The aim is the pressure at which Sn3Te2Se (P-3m1) has a lattice parameter c of 10.62 Å (tolerance 0.03 Å). Runs were done with r2SCAN in VASP 6.6.1. Only 0, 2, 4 and 8 GPa can be run, and nothing in between.

At 0 GPa the result is 10.78 Å. Current result: too high. Pressure usually shortens the lattice parameters, so the correction points one way, and 4 GPa is the next run. It gives 10.49 Å. The last two runs, joined by a straight line, reach the target at roughly 2.2 GPa. At 2 GPa, the nearest possible setting, the result is 10.63 Å. This meets the target within the tolerance. Total: three runs.